The strain along [010] under uniaxial stress at which Zr2V3W4Mo (Cmm2) attains a chosen volume per atom

The aim here is to find the strain along [010] under uniaxial stress at which Zr2V3W4Mo (Cmm2) has a volume per atom of 15.73 Å³ to within 0.01 Å³. We address this with PBEsol in GPAW 26.7.0. Runs are available at 0, +1, +2 and +3 % and at no other settings.

The first run, at 0 %, gives 15.70 Å³.

The value so far is too low. Since stretching a crystal usually gives it more volume, the next run moved to +2 %, which gave 15.82 Å³.

Since the target falls between the values obtained at 0 % and +2 %, the next run was placed at +1 %, which yields 15.75 Å³.

We could not find a setting within the tolerance of the target. The neighbouring settings 0 % and +1 % give results on either side of 15.73 Å³, and +1 % is the closer one at 15.75 Å³. A linear estimate between them reaches the target near +0.6 %.